We seek, among 12 crystals that contain antimony, a crystal whose Young's modulus equals 28.5 GPa to within 3.0 GPa. Each candidate is computed in turn with PBE in VASP. From earlier calculations, the mean nearest-neighbour distance of every candidate is already known and is given in the following table.

\begin{tabular}{lrr}
\hline
candidate & structure & mean nearest-neighbour distance (Å) \\
\hline
CaIn2SbP & P6\_3mc & 2.8266 \\
Al3SbAs2 & P3m1 & 2.5151 \\
K2Pb2SbP & P3m1 & 3.0633 \\
Ga3SbAsP & Imm2 & 2.4928 \\
GaIn2Sb2P & P3m1 & 2.6491 \\
Al3In2SbAs4 & R3m & 2.5345 \\
CaMg2Sb2 & P-3m1 & 2.9507 \\
Ba2YbSbO6 & Fm-3m & 2.2324 \\
Al2SbAs & Pmn2\_1 & 2.5332 \\
Cs3KAg2Sb2 & Pm & 3.2901 \\
AlInSbAs & Pm & 2.6120 \\
Mg3Sb2 & P-3m1 & 2.9038 \\
\hline
\end{tabular}

Guided by earlier results for crystals that contain antimony, in which a larger mean nearest-neighbour distance mostly accompanies a lower Young's modulus, the search picks candidates accordingly. The calculation for Al2SbAs comes first and returns 84.2 GPa. A larger mean nearest-neighbour distance is needed, and CaIn2SbP (2.8266 Å) is calculated next, returning 60.0 GPa. Following a straight line through the last two results points to a mean nearest-neighbour distance of roughly 3.2085 Å. The nearest candidate, Cs3KAg2Sb2 with 3.2901 Å, gives 14.5 GPa. A straight line through the last two results puts the target at a mean nearest-neighbour distance of about 3.1475 Å. Closest among those left is K2Pb2SbP (3.0633 Å), which gives 27.5 GPa. Matching the target of 28.5 GPa, this crystal is the one sought, found after four runs.